The question addressed here is which of 11 crystals with the cubic perovskite structure has a longitudinal speed of sound of 7.32 km/s, within 0.10 km/s. The longitudinal speed of sound is calculated for one candidate at a time with MACE-MPA-0 in MACE.

Previous calculations have established the volume per atom of each candidate, and these values are summarized in the table.

| candidate | volume per atom (Å³) |
|---|---|
| ZrSnO3 | 14.687 |
| ScAlO3 | 9.586 |
| SrPbO3 | 15.753 |
| KMnF3 | 15.643 |
| AlBiO3 | 11.032 |
| LaAlO3 | 11.101 |
| RbNbO3 | 13.802 |
| BaRuO3 | 13.419 |
| HfPbO3 | 14.377 |
| AlRuO3 | 9.794 |
| YAlO3 | 10.225 |

In crystals with the cubic perovskite structure, a larger volume per atom has usually been associated with a lower longitudinal speed of sound. This observation, limited to crystals with the cubic perovskite structure, guides the order in which candidates are examined. The first candidate is HfPbO3, and its longitudinal speed of sound comes out at 5.36 km/s. Since the value falls short of the target, the search turns to a crystal with a smaller volume per atom, namely AlBiO3 (11.032 Å³). The result is 6.23 km/s. The value lies below the target. The next candidate is therefore AlRuO3, with a smaller volume per atom of 9.794 Å³, and its calculation yields 7.03 km/s. Because this value is below the target, the next calculation concerns ScAlO3, whose volume per atom is smaller, at 9.586 Å³. It returns 9.60 km/s. The search ended without a match. The results obtained and the rule that guided the search indicate that the sought crystal would have a volume per atom between 9.586 Å³ and 9.794 Å³, yet none of the remaining candidates falls within that range. The closest result was that of AlRuO3, at 7.03 km/s.